## Thickness of a film with (0001) faces needed for a chosen band gap in LiNbO3 (R-3)

We looked for the thickness of a film with (0001) faces at which the band gap of LiNbO3 (R-3) comes to 4.037 eV, allowing a tolerance of 0.005 eV. Each run used PBEsol in VASP. Calculations are available only at the following settings: 4.7, 9.5, 14.2 and 18.9 Å.

At 14.2 Å, the starting point, the result is 3.974 eV. The result lies below the target. To learn which way to move, a second run was made at 18.9 Å, and it gives 3.973 eV.

That moved away from the target. Going the other way, to 4.7 Å, gives 4.078 eV. Because the target lies between what 4.7 Å and 14.2 Å gave, we chose 9.5 Å, which sits between the two, and got 4.036 eV. The search is finished: the result lies within the tolerance, reached in four runs.

All runs mentioned so far are collected in the following table, in the order they were carried out.

```
thickness (Å)  band gap (eV)
14.2                   3.974
18.9                   3.973
4.7                    4.078
9.5                    4.036
```